Among 11 films that contain oxygen, we seek one whose electron affinity is 4.4 eV, to within 0.1 eV. Runs in VASP with PBE give the electron affinity candidate by candidate. Earlier calculations give the band gap of each candidate:

```
candidate,crystal structure,film,band gap (eV)
ScPO4(100),I-4,11.4 Å,2.74
Bi2TeO2(101),I4/mmm,3.8 Å,0.95
ZrO2(001),I4_1/amd,8.1 Å,3.25
YClO(100),P4/nmm,7.8 Å,4.42
LiPbIO(010),C2/m,4.1 Å,3.10
ZnO(11-20),wurtzite,8.2 Å,1.31
ZnCdO2(11-20),R3m,6.9 Å,0.91
LuYO3(11-20),P-3m1,7.2 Å,2.66
Al2O3(0001),R-3c,17.5 Å,4.78
Cd2SnO4(010),Pbam,5.1 Å,0.91
MgHf2O5(010),Cmcm,10.3 Å,3.54
```

For films that contain oxygen, earlier results link a larger band gap to a smaller electron affinity in most cases. The search uses this to pick candidates.

1. The search begins with YClO(100), whose electron affinity is 1.8 eV.
2. The value is too low. Next comes ZnO(11-20), with a smaller band gap of 1.31 eV, and it gives 4.8 eV.
3. That is too high, so the next candidate has a larger band gap: LuYO3(11-20), at 2.66 eV. It gives 1.8 eV.

The search ends without a match. The results so far and the search rule place the wanted crystal at a band gap between 1.31 eV and 2.66 eV, but no untried candidate falls in that range. The closest result is that of ZnO(11-20), at 4.8 eV.